At what pressure is the lattice parameter a of TaAlRu2 (Heusler) equal to 6.14 Å, within 0.01 Å? We settle this with PBE calculations in Quantum ESPRESSO 7.5. Only the settings 0, 5, 10 and 15 GPa can actually be computed here.

We start at 0 GPa and get 6.18 Å. So far the result is too high. We know that pressure usually shortens the lattice parameters. That points us to 10 GPa, and this run gives 6.10 Å.

A linear estimate from the last two points puts the target near 5.0 GPa, so we run at 5 GPa, the closest setting, and get 6.14 Å. That is within the tolerance, so the search ends here after three runs.